Calculations with PBE in GPAW 26.7.0 are used to find the strain along [001] under uniaxial stress that brings the transverse strain of Ge5SnTe4Se2 (Cm) to −0.03 %, within 0.01 %. Calculations are available only at the following settings: -2, -1, +1 and +2 %.

At −1 %, the first run yields 0.02 %. It is known that a crystal that is stretched in one direction usually shrinks across it. As the value is too high, the search moves to +1 % and obtains −0.03 %. The target of −0.03 % is thus met within the tolerance, and the search stops here.